Which pressure brings ZrMoCN (R3m) to the target volume per atom?

Here we search for the pressure at which the volume per atom of ZrMoCN (R3m) equals 11.088 Å³ to within 0.020 Å³, using PET-MAD-S 1.6 in UPET 0.3.1. Calculations are only available at the following settings: 0, 3, 6 and 12 GPa.

Our first run is at 0 GPa and gives 11.329 Å³. So far the result is too high. We know that pressure lowers the volume per atom, and that points the search toward 6 GPa. The run with 6 GPa gave 11.084 Å³. With that, the result is within the tolerance and the search is done. To hit 11.088 Å³ exactly, interpolation between the runs points to about 5.90 GPa.